Using PET-MAD-S 1.6 in UPET 0.3.1, we searched for the biaxial strain in the (001) plane at which the volume per atom of CaO (rock salt) came to 14.312 Å³, within 0.040 Å³. Calculations could be done only for the settings 0, +1.2, +2.4 and +3.6 %, and no values between or beyond these were available.

The search began at 0 %, with a result of 13.812 Å³.

At this point the value was too low. From physics, stretching a crystal usually gives it more volume. Following this, +2.4 % was run next and gave 14.322 Å³.

This result was close enough to the target of 14.312 Å³, and the search was stopped after two runs.